## The biaxial strain in the (0001) plane at which WN (WC type) reaches a target Fermi velocity

We ask at which biaxial strain in the (0001) plane the Fermi velocity of WN (WC type) reaches 7.35 ×10⁵ m/s within 0.01 ×10⁵ m/s, and answer this with AM05 calculations in Quantum ESPRESSO. We compute this quantity only at -2.25, -1.5, -0.75 and 0 %.

We start at 0 % and obtain 7.32 ×10⁵ m/s.

Because the first run sits at an extreme setting and its value falls short of the target, every remaining candidate lies on one side. The next run uses -1.5 % and yields 7.45 ×10⁵ m/s.

Since the results at -1.5 % and 0 % bracket the target, we choose -0.75 %, between them, and obtain 7.39 ×10⁵ m/s.

Between -0.75 % and 0 %, two adjacent settings, the result passes through the target of 7.35 ×10⁵ m/s without either run landing within the tolerance. The better of the two is 0 %, at 7.32 ×10⁵ m/s. A linear estimate puts the crossing at roughly -0.32 %.